## Finding the biaxial strain in the (111) plane that gives CoSi2 (fluorite) its target volume per atom

At which biaxial strain in the (111) plane does the volume per atom of CoSi2 (fluorite) come to 12.377 Å³, within 0.010 Å³? We answer this with PBEsol runs in VASP. We can run the calculations only at -1.5, -1, -0.5 and 0 %.

The run at 0 % gives 12.495 Å³. So far the value is too high, and stretching a crystal usually gives it more volume. This points to -1 % as the next setting. It gives 12.343 Å³. The target lies between the results at -1 % and 0 %, so we run next at -0.5 %, between them. It gives 12.418 Å³. The target of 12.377 Å³ lies between the results for -1 % and -0.5 %, which are neighbouring settings, but neither result falls within the tolerance. The closest is -1 %, with 12.343 Å³. A straight line between the two results reaches the target at about -0.77 %. The search ends without a match.